This search looks for the pressure that gives Zr2HfGeO8 (P-4m2) a lattice parameter a of 3.500 Å, within 0.002 Å. All runs use PET-OMat-S in UPET. Only a fixed set of settings is available for runs, namely 0, 2.5, 5 and 10 GPa.

At 0 GPa, the first calculation gives 3.548 Å. The value so far is too high. Since pressure usually shortens the lattice parameters, the next setting to try is 5 GPa, and it gives 3.523 Å. A straight line through the last two runs reaches the target at about 9.6 GPa. The nearest available setting is 10 GPa, which gives 3.501 Å. This is close enough to the target of 3.500 Å, which ends the search after three runs.